Among 9 films with (11-20) faces, the aim is to find a crystal with an ionisation energy of 3.652 eV, within 0.090 eV. Each candidate is calculated in turn, using PBEsol in Quantum ESPRESSO. The following table gives the band gap of the candidates, taken from calculations made earlier.

```
candidate	crystal structure	film	band gap (eV)
GaTlAsP(11-20)	R3m	8.3 Å	0.832
Mg2Zn3Se2S3(11-20)	R3m	3.9 Å	2.913
HfSiC2(11-20)	P6_3mc	8.4 Å	0.539
K4TeSe(11-20)	R-3m	8.3 Å	1.723
Cd2SeS(11-20)	R3m	4.2 Å	1.967
Al2GaN3(11-20)	P3m1	6.2 Å	2.170
SrAlGeH(11-20)	P3m1	4.2 Å	0.459
Zn2SeS(11-20)	R3m	7.8 Å	2.166
Mg2Zn3S5(11-20)	R3m	5.8 Å	2.767
```

Among films with (11-20) faces, earlier results show that those with a larger band gap mostly have a higher ionisation energy. This guides the choice of the next candidate.

1. The search starts with Al2GaN3(11-20), and the calculation gives 5.791 eV.
2. With the last result too high, SrAlGeH(11-20) is chosen next for its smaller band gap of 0.459 eV. Its calculation gives 3.737 eV.

The result matches the target of 3.652 eV within the tolerance, so the search stops with this crystal.